# Identification of a crystal with a prescribed band gap among crystals that contain zinc

Which of 9 crystals that contain zinc has a band gap of 3.542 eV, within 0.070 eV, is examined here with B3PW91 in PySCF 2.15.1, the band gap being calculated for one candidate at a time. The crystal structures had previously been relaxed with PBEsol.

The following table gives the mean atomic mass of every candidate, which is known in advance.

```
candidate	structure	mean atomic mass (u)
ZnCdSe2	P3m1	84
HgZnTe2	P3m1	130
Zn2TeSe	P3m1	84
ZnTe	wurtzite	96
ZnTe	zinc blende	96
ZnHgSe2	P3m1	106
ZnCdTeSe	P3m1	96
ZnS	zinc blende	49
CdZnS2	P3m1	60
```

Earlier results for crystals that contain zinc show that those with a higher mean atomic mass mostly have a smaller band gap. This trend was used to guide the choice of candidates.

The first candidate is Zn2TeSe, for which a band gap of 1.681 eV is obtained. This result is too low, so a crystal with a lower mean atomic mass is taken next: ZnS, with a mean atomic mass of 49 u. It gives 3.580 eV. This crystal meets the target within the tolerance and is thus the one being looked for.